The goal is a crystal with a maximum zone-centre phonon frequency without LO shift of 221.6 cm⁻¹. A deviation of up to 10.0 cm⁻¹ is accepted. There are 14 crystals that contain platinum to choose from. We calculate them one by one with PET-OMat-S in UPET.

The known mean atomic mass of the candidates is as follows.

| candidate | structure | mean atomic mass (u) |
|---|---|---|
| Fe2PdPt5 | I4/mmm | 149.2 |
| Fe2Ni5Pt | Pmm2 | 75.0 |
| Rb4CrPtF12 | R-3m | 45.4 |
| Pt5IrSi5Ge | Pm | 115.1 |
| CuAuPt4Sn2 | Amm2 | 159.8 |
| CoPt2Si6 | Immm | 68.6 |
| Ga2Pt | antifluorite | 111.5 |
| PtSnSe4 | Imma | 104.9 |
| Sc4GaPt3 | R-3m | 104.3 |
| Al4NiCu2Pt | Pmm2 | 61.1 |
| Ti2CoPt | P4/mmm | 87.4 |
| Fe2PdPt | P4/mmm | 103.3 |
| PtIrSi2 | Pmc2_1 | 110.9 |
| Cd3Pt3SnSb | Pm | 145.4 |

In earlier results for crystals that contain platinum, the mean atomic mass and the maximum zone-centre phonon frequency without LO shift mostly move in opposite directions. A higher mean atomic mass thus points to a lower maximum zone-centre phonon frequency without LO shift. This guides the choice.

For Fe2PdPt, the first candidate, the maximum zone-centre phonon frequency without LO shift is 245.4 cm⁻¹. Since the result is too high, PtIrSi2 comes next. Its mean atomic mass of 110.9 u is higher. The calculation gives 425.1 cm⁻¹. The calculation for PtIrSi2 moved away from the target. So the rule based on the mean atomic mass does not always hold. The search proceeds. Since the result is too high, CuAuPt4Sn2 comes next. Its mean atomic mass of 159.8 u is higher. The calculation gives 172.4 cm⁻¹. From the last two results, a linear estimate gives a mean atomic mass of about 150.3 u. Among the remaining crystals, Fe2PdPt5 is nearest, at 149.2 u. The calculation gives 219.1 cm⁻¹. This is the crystal that was sought.